Exercise: screening sheets that contain hafnium by ionisation energy

Which of 13 sheets that contain hafnium has an ionisation energy of 6.86 eV, within 0.04 eV? The ionisation energy is calculated with HSE06 in VASP 6.6.1, one candidate at a time. The crystal structures used here had been relaxed beforehand with PBE+D3(BJ).

We start from known values. The band gap of each candidate has been calculated before, and the table shows the results.

| candidate | form | band gap (eV) |
|---|---|---|
| ZrHf3Se8 | single layer | 1.15 |
| Hf3SeS5 | 2 layers | 1.78 |
| LiHf2CuSe5 | single layer | 1.16 |
| Hf3TiS8 | single layer | 1.51 |
| HfTiN2Cl2 | single layer | 2.20 |
| ZrHf2Se6 | 2 layers | 1.00 |
| ZrHf3Se4S4 | 2 layers | 1.27 |
| Hf2TiSnS8 | 2 layers | 1.21 |
| HfSe2 | 3 layers | 1.05 |
| HfTiS4 | 3 layers | 0.98 |
| HfS2 | 4 layers | 1.88 |
| HfSnS4 | single layer | 1.16 |
| HfSeS | single layer | 1.45 |

We can be guided by a trend seen before in sheets that contain hafnium: those with a larger band gap mostly have a higher ionisation energy. Starting with HfTiN2Cl2, we find an ionisation energy of 6.99 eV. This is too high, so we turn to a crystal with a smaller band gap: HfS2, with 1.88 eV. It gives 6.86 eV. We have found the crystal we were looking for, which ends the search.